Finding a crystal with a set lattice parameter c among crystals of space group I4/m that contain tellurium

Which of 8 crystals of space group I4/m that contain tellurium reaches a lattice parameter c of 6.048 Å, within 0.070 Å? We answer this with LDA in CP2K 2026.2, calculating one candidate at a time. Below, we list the mean atomic mass that is already known for each candidate.

| candidate | mean atomic mass (u) |
|---|---|
| Cd5TeS4 | 81.8 |
| Sn5TeS4 | 84.9 |
| Pb5TeS4 | 129.2 |
| In2Te5 | 123.9 |
| Mg5TeS4 | 37.7 |
| Tl2Te5 | 149.5 |
| B2Te5 | 94.2 |
| Ga2Te5 | 111.1 |

In earlier results, crystals of space group I4/m that contain tellurium whose mean atomic mass is higher mostly show a lattice parameter c that is larger. The choice of candidates relies on this.

1. For Tl2Te5, the first candidate, the calculation yields 7.395 Å.
2. To bring the value down, the next candidate is Sn5TeS4, with a lower mean atomic mass of 84.9 u. It gives 5.844 Å.
3. A linear estimate through the last two results gives a mean atomic mass of about 93.4 u for the target. B2Te5, at 94.2 u, comes closest among those left and yields 6.075 Å.

The result falls within the tolerance of the target, so this crystal is the one sought, found after three runs.